The question was which of 13 crystals that contain zinc has a Debye temperature of 336.79 K, to within 10.00 K. I calculated the Debye temperature for one candidate at a time with PBE in the unnamed plane-wave code. For guidance, the table below gives the known mean atomic mass of each candidate.

| candidate | mean atomic mass (u) |
|---|---|
| ZnGeAs2 (I-42d) | 72.0 |
| ZnHg3Se4 (P-43m) | 122.9 |
| LiZnAs (half-Heusler) | 49.1 |
| MgZnGe4O10 (Amm2) | 33.8 |
| ZnSiN2 (P2_1/c) | 30.4 |
| Zn2NiCu (Pmmm) | 63.2 |
| Mg3ZnSe4 (P-43m) | 56.8 |
| ZnSn3Te4 (Pm-3m) | 116.5 |
| ZnBeTeSe (P3m1) | 70.2 |
| La2MgZn (P4/mmm) | 91.9 |
| CdZnS2 (R3m) | 60.5 |
| ZnBe2Cd3Se5S (P3m1) | 70.6 |
| MgZn3Se4 (Pm-3m) | 67.0 |

Within crystals that contain zinc, earlier results point to a lower Debye temperature for those with a higher mean atomic mass in most cases, so I used that as a guide. First up was Mg3ZnSe4, at 251.56 K. Too low, so I moved to a crystal with a lower mean atomic mass, namely MgZnGe4O10 (33.8 u), which gave 543.65 K. Going by a straight line through the last two results, the target should lie at a mean atomic mass near 50.1 u. I chose LiZnAs (49.1 u), the closest of those not yet tried, and got 373.21 K. I've come to the end of the search without finding a match. Going by the results so far and the rule we've been searching by, the crystal we want should have a mean atomic mass between 49.1 u and 56.8 u, but none of the candidates I haven't yet tried falls in that range. Over three runs in all, the nearest I got was LiZnAs, at 373.21 K.